Calculations at the PBE level with GPAW 26.7.0 were used to find the biaxial strain in the (001) plane for which the minimum direct gap of BaSnO2 (P4mm) equals 1.51 eV to within 0.01 eV. The search is limited to the values -2.25, -1.5, -0.75 and 0 %, at which calculations can be performed.

At -2.25 %, a value of 1.59 eV was obtained.

The first run sat at the edge of the available settings and exceeded the target. The search therefore moved inward to -0.75 %, where the result was 1.51 eV. This result agrees with the target within the tolerance, so that no further runs were required.